At which biaxial strain in the (0001) plane does Ga3In3WO12 (R3) reach a volume per atom of 11.37 Å³, within 0.03 Å³? We answer that by running r2SCAN+rVV10 calculations in VASP. We can only run it at -2, -1, 0, +1 and +2 %, so those are the settings to pick from.

We start at 0 % and get 11.25 Å³. The value so far is too low, and we know that stretching a crystal usually gives it more volume. That points us to +1 %, which gives 11.38 Å³. This result meets the target within the tolerance, and with two runs made, we're finished.